Tuning the film height of PtSeS (single layer) by biaxial strain in its plane

For PtSeS (single layer), the biaxial strain in its plane is sought at which the film height equals 2.56 Å to within 0.01 Å. The runs are done with PBEsol in GPAW 26.7.0. The available settings are limited to -0.8, 0, +0.8 and +1.6 %.

A first calculation at 0 % yields 2.53 Å.

With the result too low and only one run so far, a second is made at -0.8 %: 2.56 Å.

This lies within the tolerance of the target, so the search ends.